The target is a longitudinal speed of sound of 4.49 km/s, within 0.20 km/s, and the candidates are 13 crystals of space group I4mm. Calculations with PET-MAD-S 1.6 in UPET are run for one of them at a time.

Each candidate's mean atomic mass is known in advance. Here they are.

```
candidate     mean atomic mass (u)
LuScInN3                      62.8
VSiGe                         50.6
AlGaInP3                      50.7
AlGaInAs3                     72.7
Zn2InCd3Pt2                  121.6
Na4Ag4Te2SeS                  74.1
V3W2MoSi3                     77.9
LaAl3Pt                       83.0
TiTaNbC3                      59.6
Mg5TeSe2S2                    47.1
AlGaInSb3                     96.1
KNa3Ga6                       52.6
AlGaInN3                      42.3
```

In earlier results for crystals of space group I4mm, the mean atomic mass and the longitudinal speed of sound mostly move in opposite directions: a higher mean atomic mass tends to come with a lower longitudinal speed of sound. This informs which candidate we take.

We start with VSiGe, which gives 7.20 km/s. The result exceeds the target. Next comes AlGaInSb3, with a higher mean atomic mass of 96.1 u, and it gives 3.86 km/s. A straight line through the last two results puts the target at a mean atomic mass of about 87.5 u. Of the remaining candidates, LaAl3Pt comes nearest (83.0 u), and it gives 4.39 km/s. The search is complete after three runs, since this crystal meets the requirement.